# Solution: choosing the strain along [1-100] under uniaxial stress that gives SiC (P6_3mc) its wanted minimum direct gap

Sought is the strain along [1-100] under uniaxial stress that brings the minimum direct gap of SiC (P6_3mc) to 3.145 eV, to within 0.005 eV, as calculated with PBEsol in the unnamed code. At settings other than 0, +0.8, +1.6 and +2.4 %, no runs are possible.

A first calculation at 0 % yields 3.244 eV. At the outermost setting the value was already too high. The remaining settings therefore all lie on one side, and +1.6 % comes next, giving 3.180 eV. A straight line through the last two runs reaches the target at about +2.48 %. The nearest available setting is +2.4 %, which gives 3.147 eV. Since this lies within the tolerance of the target value, no further runs are needed.